## Search among films with (100) faces that contain arsenic for a specified value of the electron affinity

Which of 11 films with (100) faces that contain arsenic has an electron affinity of 3.998 eV, to within 0.020 eV, is determined by calculating one candidate after another with LDA in CP2K. Prior to these calculations, all structures had been relaxed with r2SCAN. The following table lists the band gap of the candidates as determined in earlier calculations.

```
candidate         crystal structure    film  band gap (eV)
In3As2P(100)                   Imm2   4.3 Å          1.610
GaAlAs2(100)                 Pmn2_1  12.2 Å          0.979
Ga5As2P3(100)                    C2  17.5 Å          1.004
In3SbAs2(100)                 I-4m2   8.8 Å          0.576
Ga3In2SbAs4(100)              I-4m2   8.4 Å          0.482
In3SbAsP(100)                  Imm2   8.7 Å          0.541
Ga5As3P2(100)                  Imm2   5.9 Å          0.310
In5As4P(100)                  I-4m2   8.6 Å          0.818
Al2Ga3As5(100)                I-4m2   4.0 Å          1.704
In5Sb2As3(100)                I-4m2   4.4 Å          0.876
AlInAs2(100)                 Pmn2_1   8.3 Å          1.250
```

Candidates were chosen with reference to earlier results for films with (100) faces that contain arsenic, which show that a larger band gap mostly goes with a smaller electron affinity. For Ga3In2SbAs4(100), the first candidate, the electron affinity is calculated to be 4.088 eV. With the result above the target, In3SbAs2(100) is selected next for its larger band gap of 0.576 eV. This yields 4.210 eV. For In3SbAs2(100), the deviation from the target increased rather than decreased, indicating that the band gap does not fully account for the result. The search proceeds nonetheless. A crystal with a larger band gap is required because the result lies above the target. In5Sb2As3(100), with a band gap of 0.876 eV, is calculated next and gives 3.991 eV. This crystal is thus the one sought, and no further candidates were calculated. In total, three runs were made.